At which biaxial strain in the (110) plane does the Fermi velocity of Fe (bcc) come to 4.124 ×10⁵ m/s, within a tolerance of 0.010 ×10⁵ m/s? This is established through calculations with LDA (VWN) using FLEUR MaX-R8.1. Structural relaxation preceded these calculations and was performed with PBEsol. The set of permitted settings comprises 0, +1, +2 and +3 % and nothing beyond these.

At 0 %, the first run produces a value of 4.151 ×10⁵ m/s. A result above the target at the outermost setting leaves only one direction open for the search. The calculation proceeds to +2 %, which gives 4.056 ×10⁵ m/s. Drawing a straight line through the two most recent runs gives an estimate of about +0.6 %. Of the available settings, +1 % lies nearest, and the run there gives 4.100 ×10⁵ m/s. Although the results for the adjacent settings 0 % and +1 % enclose the target of 4.124 ×10⁵ m/s, both lie outside the tolerance. Of the two, +1 % gives the closer value, 4.100 ×10⁵ m/s. On a linear interpolation the target would be reached at about +0.5 %.